The aim was to find the biaxial strain in the (10-10) plane at which the maximum zone-centre phonon frequency without LO shift of BaAlSiH (P3m1) came to 1212 cm⁻¹, within 1 cm⁻¹. The runs used PBEsol in VASP 6.6.1. Only a fixed set of settings was available for the simulations: 0, +1, +2 and +3 %.

At 0 %, the starting point, the result was 1221 cm⁻¹. An extreme setting opened the search and produced a value above the target. The next step therefore went the only way left, to +1 %, where the result was 1218 cm⁻¹.

According to a linear estimate from the last two points, the target lay at about +3.0 %. The run at +3 %, the nearest setting, gave 1204 cm⁻¹. The last two runs, joined by a straight line, pointed to roughly +1.9 %. At +2 %, the closest setting on offer, the result was 1212 cm⁻¹. The value was within the tolerance of the target, which ended the search after four runs.

The following table gathers the runs described so far, from first to last.

| strain (%) | max. phonon at Γ, no LO shift (cm⁻¹) |
|---|---|
| 0 | 1221 |
| 1 | 1218 |
| 3 | 1204 |
| 2 | 1212 |